The aim is to find, among 14 crystals that contain indium, one with a Debye temperature of 164.93 K (tolerance 10.00 K). Candidates are calculated one by one using PET-OMat-S in UPET 0.3.1. For each candidate, the mean nearest-neighbour distance is already known from earlier calculations and is given here.

\begin{tabular}{lrr}
\hline
candidate & structure & mean nearest-neighbour distance (Å) \\
\hline
In2AuSb3 & Cm & 2.75 \\
YInB2N4 & Cm & 1.68 \\
Al7In2Ni6 & R3 & 2.46 \\
InAs & Pa-3 & 2.65 \\
Ga7InSb8 & F-43m & 2.70 \\
Al2GaInSb4 & P-42m & 2.73 \\
In2Ag3Sn2 & C2/m & 2.97 \\
AlGaInSb3 & Pmm2 & 2.73 \\
Sc4InN5 & I4/m & 2.22 \\
AlGa3InAs5 & R3m & 2.50 \\
In5As4N & I-4m2 & 2.55 \\
In3As2P & P3m1 & 2.63 \\
Al2GaIn4B3Sb10 & C2 & 2.50 \\
In4CdP4S & R3m & 2.56 \\
\hline
\end{tabular}

For crystals that contain indium, earlier results link a larger mean nearest-neighbour distance to a lower Debye temperature in most cases, so candidates were chosen with this in mind.

The first candidate is Sc4InN5, with a Debye temperature of 725.93 K. The value is above the target, so In2Ag3Sn2 is chosen for its larger mean nearest-neighbour distance of 2.97 Å. Its result is 163.26 K. This crystal meets the target within the tolerance, and the search finished after two runs.